The aim here is to find the biaxial strain in the (001) plane at which SiC2N4 (Pn-3m) has a volume per atom of 21.286 Å³, give or take 0.040 Å³. Each run uses CHGNet 0.3.0 in the chgnet package. The available settings are limited to 0, +1, +2 and +3 %.

The first run, at +1 %, gives 21.493 Å³.

This is too high, and the right direction is not yet known. At +2 %, the second run gives 21.394 Å³.

By a linear estimate from the last two points, the target sits at about +3.1 %. The run at +3 %, the closest available, gives 21.214 Å³.

The search ends without a match. The target of 21.286 Å³ falls between the results for the neighbouring settings +2 % and +3 %, and both miss the tolerance. +3 % comes closest with 21.214 Å³. Interpolating linearly puts the target at roughly +2.6 %.